In this section I try to find which of 13 crystals that contain cadmium has a volume per atom of 35.4 Å³ to within 0.9 Å³, calculating the volume per atom of one candidate after another with PET-OMat-S in UPET. Since the mean atomic mass is already available for every candidate, it is given in the following table.

```
candidate            mean atomic mass (u)
Mg2BeCd2HgS6 (Pm)                      56
MgCdS2 (P-4m2)                         50
CdHgS2 (P-4m2)                         94
LiCd3 (P6_3/mmc)                       86
MgCd4Te5 (I-4m2)                      111
MnCdCu4Sn2S8 (Amm2)                    57
Mn3Cd2Ni3C2 (P4mm)                     59
Cd2HgS3 (I-4m2)                        87
CsCdBr3 (P6_3/mmc)                     97
ZnCdBi4 (F222)                        169
CdSnO3 (R-3)                           56
CdAg2SiTe4 (I-42m)                    108
Zn5CdO6 (P3m1)                         45
```

Among crystals that contain cadmium, previous results suggest that when the mean atomic mass is higher, the volume per atom is mostly larger too, so this relation was used to select candidates.

I started with Mg2BeCd2HgS6, and its volume per atom comes out as 23.0 Å³.

Because the last result is too low, CdAg2SiTe4 was taken next, as its mean atomic mass of 108 u is higher, and the calculation gives 32.4 Å³.

A straight line through the last two results puts the target at a mean atomic mass of about 125 u. Of the remaining candidates, MgCd4Te5 comes closest with 111 u, and it gives 36.0 Å³.

This meets the target of 35.4 Å³ within the tolerance, so the search ends with this crystal after three runs.